In this exercise, we search 11 crystals that contain lithium for one with a band gap of 3.2 eV, to within 0.1 eV. Each candidate is calculated separately with PBEsol+D3 in SIESTA. Before these calculations, all structures were relaxed with PBEsol.

The table below lists the mean atomic mass of each candidate, which is already known.

\begin{tabular}{lrr}
\hline
candidate & structure & mean atomic mass (u) \\
\hline
LiAgSe & P2\_1 & 64.59 \\
Li2GeO3 & Cmc2\_1 & 22.42 \\
NaLiP2Se4 & Cm & 50.97 \\
LiGa2AgS4 & I-42m & 47.81 \\
LiAlS2 & P3m1 & 24.51 \\
LiPN2 & I-42d & 16.48 \\
LiH2IO & Cmcm & 30.37 \\
NaLiAs2Se4 & Cm & 61.96 \\
NaLiBi2Se4 & P4mm & 95.47 \\
Sr3LiSbO6 & R-3c & 44.32 \\
LiC & Immm & 9.48 \\
\hline
\end{tabular}

Earlier results for crystals that contain lithium show that those with a higher mean atomic mass mostly have a smaller band gap. We use this to guide the choice.

The first candidate is LiAlS2, and its band gap comes out as 1.5 eV. That is too low, so the next candidate should have a lower mean atomic mass: LiC, with 9.48 u. It gives 3.2 eV. The result is within the tolerance, and this crystal is the one the search was after.